### Tuning the density of TlBiS2 (R-3m) through the pressure

To find the pressure at which TlBiS2 (R-3m) attains a density of 7.91 g/cm³, within 0.04 g/cm³, we performed a series of PBEsol calculations with GPAW 26.7.0. Since runs are possible only at 0, 2, 4 and 6 GPa, the answer is restricted to these values.

The search started from 0 GPa, which gives a value of 7.61 g/cm³. It is known that pressure raises the density. As the current result was too low, this pointed to 4 GPa as the next setting, and the run there gave 8.18 g/cm³. Drawing a straight line through the last two points suggests that the target is reached at roughly 2.1 GPa. At the nearest available setting, 2 GPa, the calculation yields 7.92 g/cm³. The result is thus within the tolerance, and the search concluded after three runs in total.

A complete record of the runs discussed above is given in the table that follows, in the order of their execution.

```
pressure (GPa)	density (g/cm³)
0	7.61
4	8.18
2	7.92
```